### Solution: choosing the pressure that gives NaPTeSe (P3m1) its wanted volume per atom

Sought is the pressure that brings the volume per atom of NaPTeSe (P3m1) to 28.3 Å³, to within 0.2 Å³, as calculated with PBEsol in VASP. The setting must be one of 0, 1.5, 3 and 4.5 GPa, as no other runs are possible.

Run one is made at 0 GPa and gives 30.9 Å³. The value so far is too high. Since pressure lowers the volume per atom, the next setting is 1.5 GPa, which gives 29.5 Å³. Next comes 3 GPa, the available setting nearest to 2.8 GPa, where a straight line through the last two runs reaches the target. It gives 28.3 Å³. Here the result meets the target of 28.3 Å³ within the tolerance, and the search is finished.

Listed below, in order of execution, are the runs described so far.

```
pressure (GPa)  volume per atom (Å³)
0                               30.9
1.5                             29.5
3                               28.3
```